Worked exercise: searching crystals of space group P6_3mc that contain nitrogen for a given band gap

Exercise: search 13 crystals of space group P6_3mc that contain nitrogen for a band gap of 0.96 eV. The tolerance is 0.09 eV. We calculate one candidate at a time with r2SCAN in VASP. The table lists the mean nearest-neighbour distance of each candidate. These values come from earlier calculations.

| candidate | mean nearest-neighbour distance (Å) |
|---|---|
| Ga3InN4 | 1.978 |
| In4PN3 | 2.223 |
| CuCSN | 1.469 |
| Ga2InN3 | 1.974 |
| CuSeCN | 1.510 |
| AuCSN | 1.513 |
| TiRuCN | 1.989 |
| LiSnN | 2.199 |
| AlIn3N4 | 1.987 |
| LiCSN | 1.476 |
| RuMoCN | 2.053 |
| WMo3N4 | 2.145 |
| WN | 2.167 |

We can use a trend found in earlier results for crystals of space group P6_3mc that contain nitrogen. In these crystals, the band gap is mostly smaller where the mean nearest-neighbour distance is larger. That guides our choice.

Step 1: calculate RuMoCN. The result is 0.00 eV.

Too low. Next comes Ga2InN3, with a smaller mean nearest-neighbour distance of 1.974 Å. It yields 0.92 eV.

This is within the tolerance. So this crystal is the one we were looking for.